Which pressure gives La2ScAlO6 (P4/mmm) a lattice parameter a of 3.9309 Å, to within 0.0020 Å? We find out by calculating with PET-OMAD-S in UPET. Here the calculations cover 0, 1.5, 3 and 6 GPa and no other settings.

We start at 0 GPa and get 3.9526 Å. Right now we are too high. Here the physics helps: pressure usually shortens the lattice parameters. That points us to 1.5 GPa, which gives 3.9425 Å. A straight line through our last two results says about 3.2 GPa. We pick 3 GPa, the setting nearest to it, and get 3.9321 Å. This one lands close enough to 3.9309 Å, inside the tolerance, and the search ends.

Below, the runs appear in the order we made them, each one as described above.

```json
[
  {"pressure (GPa)": 0, "a (Å)": 3.9526},
  {"pressure (GPa)": 1.5, "a (Å)": 3.9425},
  {"pressure (GPa)": 3, "a (Å)": 3.9321}
]
```